Matching a set volume per atom for Al3GaO6 (R3) by varying the strain along [11-20] under uniaxial stress

This entry records a search for the strain along [11-20] under uniaxial stress that brings the volume per atom of Al3GaO6 (R3) to 8.941 Å³, with a tolerance of 0.009 Å³. Each run uses PET-OMAD-S in UPET. Runs can be carried out at -2, -1, 0, +1 and +2 %, and nowhere in between.

The search begins at 0 %, which gives 8.847 Å³. At this stage the result is too low. It is known that stretching a crystal usually gives it more volume, so the search moved to +2 %, which gave 8.937 Å³. The result is within the tolerance, and no further runs are needed.